What pressure puts the minimum direct gap of W4SeS7 (P3m1) at 1.94 eV? Within 0.01 eV is good enough. We try settings one by one with HSE06@PBE in GPAW. One thing to know: the crystal structures came from an earlier relaxation with PBE+D3(BJ). The choices are 0, 0.5, 1 and 2 GPa. Those are the only settings we can run.

At 0 GPa, the result is 1.90 eV. That's our starting point. Too low at the extreme setting. So we can drop that end and look only the other way. 1 GPa is next. The result is 1.94 eV. That is inside the tolerance. We end the search after two runs.